The question here is the biaxial strain in the (100) plane at which SiGe (Imm2) attains a mean nearest-neighbour distance of 2.3517 Å, within 0.0010 Å, and it is answered by calculations with PET-OMAD-S in UPET. Runs could be performed at -2.25, -1.5, -0.75 and 0 % and at no other settings.

To begin with, a run at 0 % gives 2.3718 Å. Here the value was too high, and stretching a crystal usually moves its atoms apart. The next setting chosen on that basis was -0.75 %, giving 2.3610 Å. A straight line through the last two runs reaches the target at about -1.40 %. The nearest available setting is -1.5 %, which gives 2.3511 Å. The result falls within the tolerance, which concluded the search.